Finding a desired band gap among crystals that contain gallium

This search covers 9 crystals that contain gallium. We seek a band gap of 0.470 eV within 0.100 eV. Each candidate is calculated in turn with r2SCAN+rVV10 in VASP 6.6.1. Structural relaxation was done separately, with PBE. For each candidate, the known mean atomic mass is given below.

```
candidate     structure  mean atomic mass (u)
AlGaInP3           P3m1                 50.74
AlGa4SbN6          P3m1                 42.64
Mn6GaBi           P-6m2                 76.04
Al3GaB2As4P2         Cm                 44.49
ScAl2GaN4            Pm                 28.08
GaInCdO4            R3m                 51.56
GaHg2             P-62m                156.97
ScGaO3           I4/mcm                 32.54
Mn3Ga             Pm-3n                 58.63
```

The choice follows a trend from earlier results for crystals that contain gallium: where the mean atomic mass is higher, the band gap is mostly smaller.

We start with GaHg2. It gives 0.000 eV.

Since this is too low, a crystal with a lower mean atomic mass is taken next: Mn6GaBi, with a mean atomic mass of 76.04 u, which gives 0.000 eV.

Below the target, the search moves to a lower mean atomic mass and takes Mn3Ga (58.63 u). This gives 0.000 eV.

Since the value is too low, we try Al3GaB2As4P2. Its mean atomic mass of 44.49 u is lower. The result is 0.536 eV.

It meets the target within the tolerance. The search ends after four runs.